We look for the pressure at which MoSi2 (I4/mmm) has a Poisson's ratio of 0.1709. A deviation of up to 0.0006 is accepted. Each run is a PBEsol calculation with VASP 6.6.1. The list of possible settings is fixed: 0, 1.5, 3, 4.5 and 6 GPa. Runs at other settings are not possible.

At 0 GPa, the first calculation gives 0.1649. Run one sat at the edge of the available settings. The value it gave was too low. So the search can only move one way from here. Next up is 3 GPa, which gives 0.1712. This matches 0.1709 within the tolerance. No further runs are needed. Interpolated between the runs, the setting for exactly 0.1709 is about 2.86 GPa.